## How the pressure changes the density of CO2 (rutile)

Which pressure gives CO2 (rutile) a density of 1.766 g/cm³? We accept any result within 0.020 g/cm³. To find out, we run HSE06+D3 calculations in VASP. Only the following settings can be chosen for a run: 0, 1, 2, 3 and 4 GPa.

We begin at 0 GPa. The first run gives 1.613 g/cm³. The current value is too low. Here the physics helps, since pressure raises the density. The next setting is therefore 1 GPa. It gives 1.777 g/cm³. This is within the tolerance. So the search stops here.